Problem: find the share of S replaced by O for which the Debye temperature of CaS (rock salt) equals 644.73 K within a tolerance of 10.00 K. Calculations use PBE in VASP 6.6.1. Consider only 0, 25, 75 and 100 %, since runs at any other setting are not possible here.

We begin at 25 % and obtain 483.42 K. This is too low. One run does not show which direction raises the value, so a second run is made at 100 %. It gives 651.29 K. The tolerance is satisfied, and the search is complete. The exact value 644.73 K corresponds, by interpolation between runs, to about 97.1 %.